# Target mean nearest-neighbour distance of Sr2TiNbO6 (P4/mmm): determination of the biaxial strain in the (110) plane

Calculations with PBEsol in VASP 6.6.1 determine the biaxial strain in the (110) plane at which the mean nearest-neighbour distance of Sr2TiNbO6 (P4/mmm) comes to 2.1063 Å, within 0.0030 Å. Runs can be performed at -3, -1.5, 0, +1.5 and +3 % and at no other setting.

The first run, at +1.5 %, gives 2.1380 Å. Because stretching a crystal usually moves its atoms apart, a value that is too high calls for a move to −1.5 %. That setting gives 2.1073 Å. The result is within the tolerance, so the search stops here, after two runs.